## Search among films that contain strontium for a crystal with a given surface energy

Aim: a crystal among 12 films that contain strontium with a surface energy of 0.84 J/m², within 0.02 J/m². Method: PBEsol in Quantum ESPRESSO 7.5, one candidate at a time. The table below lists the mean nearest-neighbour distance of each candidate, taken from earlier calculations.

```
candidate        crystal structure    film  mean nearest-neighbour distance (Å)
SrBi2O6(11-20)               P-31m  11.2 Å                                2.123
SrBrF(100)                  P4/nmm   6.3 Å                                2.653
SrMg2Bi2(11-20)              P-3m1   9.6 Å                                2.981
SrSiN2(010)                 P2_1/c   3.6 Å                                1.844
SrZnCuGe2(100)               I-4m2   8.5 Å                                2.591
SrFe2O3(100)                  Cmmm   7.7 Å                                1.988
SrZnNF(100)                 P4/nmm   5.5 Å                                2.149
Sr3AlN3(0001)               P6_3/m   5.3 Å                                2.149
SrSb2O6(10-11)               P-31m   3.5 Å                                1.999
SrZnO2(001)                   Pnma  11.3 Å                                2.054
Sr2N(11-20)                   R-3m   3.8 Å                                2.337
SrCd2As2(0001)               P-3m1   7.3 Å                                2.739
```

I guide the choice by a trend seen in earlier results for films that contain strontium: those with a larger mean nearest-neighbour distance mostly have a lower surface energy. The first candidate is SrCd2As2(0001), which gives 0.52 J/m². Since the result falls short of the target, I choose Sr2N(11-20), with a smaller mean nearest-neighbour distance of 2.337 Å. It yields 0.45 J/m². The result for Sr2N(11-20) went against the expected direction, so the mean nearest-neighbour distance is not all that matters. I carry on with the search. Since the result falls short of the target, I choose SrSiN2(010), with a smaller mean nearest-neighbour distance of 1.844 Å. It yields 1.46 J/m². Since the result exceeds the target, I choose SrZnNF(100), with a larger mean nearest-neighbour distance of 2.149 Å. It yields 0.83 J/m². The result is close enough to 0.84 J/m², so this crystal is my answer.